We seek, among 12 antimony-doped crystals, a crystal whose substitution energy equals 1.9 eV to within 0.1 eV. Each candidate is computed in turn with PBE in the unnamed code. For each candidate, the distance to the site's neighbours from earlier calculations is shown below.

| candidate | crystal structure | defect | mean distance to neighbours (Å) |
|---|---|---|---|
| Li3Ag3Sn2 | Pmm2 | Sb-doped, cell of 32 atoms | 2.98 |
| V2Si3C5 | P3m1 | Sb-doped, cell of 40 atoms | 2.09 |
| PtSn2Se2S4 | – | Sb-doped, sheet, cell of 27 atoms | 2.76 |
| WMoSi2Ge2 | Cmmm | Sb-doped, cell of 36 atoms | 2.76 |
| CdHg4TeSe4 | Imm2 | Sb-doped, cell of 30 atoms | 2.81 |
| Cd2TeSe | R3m | Sb-doped, −1.2% biaxial strain in the (0001) plane, cell of 28 atoms | 2.77 |
| Ta4As3P | C2 | Sb-doped, cell of 32 atoms | 2.72 |
| TiSi | Pnma | Sb-doped, cell of 32 atoms | 2.71 |
| Ta2SiGe | Imm2 | Sb-doped, cell of 32 atoms | 2.96 |
| Pb6Te2SeS3 | P2/m | Sb-doped, cell of 24 atoms | 2.94 |
| Zn3Cd8HgSe10S2 | P1 | Sb-doped, cell of 24 atoms | 2.70 |
| Si3Ge5Sn2 | R3m | Sb-doped, cell of 30 atoms | 2.72 |

The choice of candidates relies on a trend from earlier results for antimony-doped crystals: a larger distance to the site's neighbours mostly goes with a lower substitution energy.

First in line is Sb-doped V2Si3C5, with a substitution energy of 3.1 eV.

Since the value is too high, Sb-doped Zn3Cd8HgSe10S2 is tried next, having a larger distance to the site's neighbours of 2.70 Å. It yields 1.9 eV.

Matching the target of 1.9 eV, this crystal is the one sought, found after two runs.